This search targets a minimum direct gap of 0.76 eV, within 0.01 eV, for Rh2O3 (R-3c), varying the biaxial strain in the (0001) plane. All runs use PBE in FLEUR. Calculations are available only at the following settings: 0, +1, +2 and +3 %.

The first run, at 0 %, gives 0.83 eV. The first run used the extreme setting at one end of the available range, and its value was already too high. Only settings on one side of it could therefore bring the value down, and the next run used +1 %, which gave 0.76 eV. This lies within the tolerance of the target value, and the search ends here.